# Solution: the strain along the line at right angles to a shortest lattice vector under uniaxial stress needed for a given electron affinity of CrClO (single layer)

We look for the strain along the line at right angles to a shortest lattice vector under uniaxial stress that brings the electron affinity of CrClO (single layer) to 4.885 eV, allowing a deviation of 0.005 eV. Each run uses PBEsol in Quantum ESPRESSO. Calculations can only be carried out at the following settings: -1, -0.5, 0, +0.5 and +1 %.

At 0 %, the first calculation gives 4.908 eV. Since the result is too high and one point alone does not give a direction, a second run follows at +1 %. The result is 4.958 eV. A straight line through the last two runs reaches the target at about -0.46 %. The nearest available setting is -0.5 %, which gives 4.886 eV. That result is close enough to 4.885 eV, and the search stops after three runs.